To find the crystal among 14 films that contain selenium whose electron affinity is 4.19 eV, within 0.07 eV, the candidates were calculated one by one with CP2K at the LDA level. All calculations were done on structures that had previously been relaxed with PBEsol.

The following table summarises the band gap of each candidate as known from earlier calculations.

```
candidate           crystal structure                     film  band gap (eV)
Zn2Hg3Te4Se(11-20)                R3m                    4.4 Å            1.8
ZrSe2(100)                     P2_1/c                   12.8 Å            0.3
Zr2Ge4SeO11(10-11)                  –  12 Å, Se at the surface            2.1
Zn3CdHgSe5(100)                  Imm2                    4.1 Å            1.8
ZnHg4Te4Se(11-20)                 R3m                    9.0 Å            0.8
Zn4SeS3(010)                       Cm                    5.8 Å            2.6
ZnCd3Se4(11-20)                  P3m1                    8.4 Å            1.6
Pb5Te2Se3(100)                   C2/m                    6.4 Å            0.8
MnZnSe2(11-20)                   P3m1                    6.1 Å            0.4
Pb5TeSe4(11-20)                  R-3m                    4.4 Å            1.3
Zn5Se2S3(100)                      C2                    4.3 Å            2.0
Pb5TeSeS3(11-20)                  R3m                    8.6 Å            1.0
Ge4SnTe3Se2(010)                   Cm                    4.1 Å            0.6
Zr3Se2O4(100)                       –   8 Å, Se at the surface            0.5
```

Since earlier results for films that contain selenium show that a larger band gap generally comes with a smaller electron affinity, this was used as a guide in the search.

1. I started with Zr3Se2O4(100), and its electron affinity comes out as 5.23 eV.
2. As this is too high, a crystal with a larger band gap was needed, so Zn2Hg3Te4Se(11-20) (band gap of 1.8 eV) came next and gave 3.55 eV.
3. The last two results give a straight line that reaches the target at a band gap of roughly 1.3 eV, and Pb5TeSe4(11-20), whose band gap of 1.3 eV is nearest among those left, gives 3.71 eV.
4. The result is too low, which points to a smaller band gap. The next candidate is therefore Ge4SnTe3Se2(010), with a band gap of 0.6 eV, and it gives 4.16 eV.

Since this result lies within the tolerance, this crystal is the one being looked for, and the search was complete after four runs.